For SiGe3O8 (C2), we search for the biaxial strain in the (001) plane that brings the effective hole mass to 2.717 mₑ within 0.009 mₑ. Each run is an r2SCAN calculation in GPAW 26.7.0. Only the settings -1, 0, +1 and +2 % can be computed, and the search is restricted to these values.

At 0 %, the first calculation gives 2.643 mₑ. The result lies below the target, but a single run says nothing about the direction. A second run at -1 % gives 2.582 mₑ. From the last two runs, a linear estimate gives about +1.2 %. At +1 %, the nearest available setting, the result is 2.712 mₑ. The result lies within the tolerance, which completes the search after three runs.